Search of crystals of three elements for a given minimum direct gap

This search looks for a crystal among 9 crystals of three elements whose minimum direct gap comes to 2.069 eV, to within 0.100 eV. Each is calculated in turn with TASK in VASP. Structures were relaxed beforehand with HSE06.

Mean atomic mass is already known for all candidates:

```
candidate,structure,mean atomic mass (u)
Si3Sn3N8,Pm,39
Sr2SnO4,Cmce,51
Sr2MgSb2,Cmc2_1,89
MgGeSe3,R-3,67
HfSiO4,I4_1/amd,45
ZnMoO4,P2/c,38
Na3SbSe4,I-43m,63
Mg5CdO6,P-6m2,27
Si3Ge3N8,C2,30
```

The choice follows a trend seen before in crystals of three elements. A higher mean atomic mass there mostly means a smaller minimum direct gap.

1. The first crystal calculated is Si3Ge3N8, with a minimum direct gap of 4.517 eV.
2. This is too high, so a crystal with a higher mean atomic mass comes next: Na3SbSe4, whose mean atomic mass is 63 u. It gives 1.998 eV.

The result is close enough to 2.069 eV, so this crystal is the one. Search finished.